# Setting the density of PbSe (CsCl type) through the pressure

For PbSe (CsCl type), the aim is to find the pressure at which the density becomes 8.9 g/cm³, within 0.1 g/cm³. This was done with r2SCAN, using the unnamed code. I should say that runs are possible at 0, 2, 4 and 6 GPa and at nothing in between.

The first run, at 2 GPa, gave 9.2 g/cm³. Up to now the value is too high. It is known that pressure raises the density. Following that, the search moves on to 0 GPa, where the result is 8.9 g/cm³. That meets the target within the tolerance, so there was no need to go further. In all, the search used two runs.